At which strain along [001] under uniaxial stress does the mean nearest-neighbour distance of ZrNF (half-Heusler) reach 2.2278 Å, within 0.0005 Å? This is answered with PBEsol calculations in Quantum ESPRESSO 7.5. Possible runs are restricted to the settings -1, -0.5, 0, +0.5 and +1 %.

The first run, at 0 %, gives 2.2301 Å. So far the result is too high. From physics we know that stretching a crystal usually moves its atoms apart. Following that, the next run is at -0.5 %, which gives 2.2278 Å. This is within the tolerance, so the search stops here.